The question here is simple: which thickness of a film with (110) faces gives CuPN2 (I-42d) a mean nearest-neighbour distance of 1.699 Å, to within 0.002 Å? We answer it step by step with PET-OMAD-S calculations in UPET 0.3.1. Only the following settings are available for the runs: 4.6, 6.2, 7.7 and 9.3 Å.

Starting at 9.3 Å, we obtain 1.716 Å.

Our first run sat at one end of the range of settings, and the value it gave was too high. The only way forward is towards the other end, so we try 6.2 Å next and obtain 1.700 Å. This is near enough to 1.699 Å, so we stop after two runs.